How the share of Ge replaced by Zr is chosen to give SiGeO4 (P2) a wanted density

In this example, the share of Ge replaced by Zr is sought at which the density of SiGeO4 (P2) reaches 3.020 g/cm³, within 0.020 g/cm³. The question is answered by calculations with PBEsol in the unnamed code. The choice of settings is limited, since a run can be set up only at 0, 33.3, 66.7 and 100 %.

The search is started at 66.7 %, where 3.259 g/cm³ is obtained. The result is too high, but with only one run it is not known which way the setting should be changed. A second run is therefore made at 100 %, and 3.012 g/cm³ is obtained. The difference from the target, 3.020 g/cm³, is now within the tolerance, so the search can be ended.